We search 13 crystals that contain lead for a mean nearest-neighbour distance of 2.942 Å, allowing a deviation of 0.040 Å. The calculations, one candidate at a time, use MACE-MPA-0 in MACE. For each candidate we already know the mean atomic mass, as listed below.

| candidate | structure | mean atomic mass (u) |
|---|---|---|
| K2Si2Pb2O7 | P-3 | 50.83 |
| Cu6PbSb | P4/mmm | 88.78 |
| LaTaPb2O6 | P4/mmm | 83.03 |
| CdPbSe2 | R-3m | 119.39 |
| Nb6InPb | Pm-3 | 109.93 |
| Pb4TeS3 | Pm-3m | 131.57 |
| SnPb3S4 | Pm-3m | 108.57 |
| PbSe | zinc blende | 143.09 |
| TaRuPb2O6 | Pmm2 | 79.24 |
| TiTaPb2O6 | P4/mmm | 73.92 |
| GePbSe2 | P4/mmm | 109.44 |
| NaPb3 | Cu3Au type | 161.15 |
| GePb2C | R3m | 124.76 |

We can guide the search with a trend seen in earlier results for crystals that contain lead: where the mean atomic mass is higher, the mean nearest-neighbour distance is mostly larger as well.

The first candidate is NaPb3, and the calculation gives 3.481 Å. Too high. A crystal with a lower mean atomic mass should bring us closer, so we try GePb2C with 124.76 u, which gives 2.428 Å. A straight line through the last two results puts the target at a mean atomic mass of about 142.52 u. Of the candidates left, PbSe is closest, at 143.09 u. It gives 2.973 Å. With this result the search is over, because this crystal is the one being sought.